Setting the share of W replaced by Nb for a given lattice parameter c of WSeS (C2/m)

The lattice parameter c of WSeS (C2/m) is to be brought to 5.75 Å, within 0.01 Å, by choice of the share of W replaced by Nb. Runs at several settings are calculated with PBE+D3(BJ) in the unnamed plane-wave code. Runs can be performed at the following settings only: 0, 37.5, 62.5, 75 and 100 %.

A starting run at 62.5 % yields 5.72 Å.

This is too low, and with one run it is not yet known which way to go. A second run is made at 75 %, giving 5.75 Å. This result is accepted, as it falls within the tolerance of the target. The search required two runs.